We search for the biaxial strain in the (100) plane that brings the density of MgZn3Cd2O6 (Cm) to 5.53 g/cm³ within 0.01 g/cm³, using SevenNet-l3i5 in SevenNet. The available runs cover -2, -1, 0, +1 and +2 % and no settings in between.

The search begins at 0 %, which gives 5.44 g/cm³. The current result is too low, and stretching a crystal usually lowers its density. The search therefore tries −2 % next and obtains 5.53 g/cm³. The result lies within the tolerance, which ends the search after two runs.